Goal: find the thickness of a film with (110) faces that gives ZnTe (zinc blende) an ionisation energy of 5.23 eV, to within 0.01 eV. Method: PBEsol in GPAW 26.7.0. The structures used here come from an earlier relaxation with PBE. The available settings are 4.4, 6.6, 8.7 and 10.9 Å. No other values can be run.

The first run is at 6.6 Å. It gives 5.29 eV. That is above the target. A single run cannot tell the direction, so we also try 10.9 Å. It gives 5.23 eV. This is within the tolerance. The search ends after two runs.